At which share of Ru replaced by Fe does the bulk modulus of Ru (fcc) come to 108.70 GPa, within 3.00 GPa? Calculations with PET-OMat-S, carried out in UPET 0.3.1, are used to answer this. The settings for which runs can be made are limited to 0, 25, 50, 75 and 100 %. Values between or beyond these cannot be calculated.

At 0 %, the first calculation yields 293.08 GPa. The first run, at the extreme setting, gave a value that was too high, which leaves only one direction open. The run at 50 % comes next and yields 118.16 GPa. The result moved toward the target without reaching it, so 75 %, further on, is tried next. The result is 116.23 GPa. The change was in the right direction but too small. Moving further, to 100 %, gives 108.66 GPa. This result is acceptable within the tolerance, which ends the search.

A complete list of the runs, given in the order in which they were performed, is provided in the table below.

| share replaced (%) | bulk modulus (GPa) |
|---|---|
| 0 | 293.08 |
| 50 | 118.16 |
| 75 | 116.23 |
| 100 | 108.66 |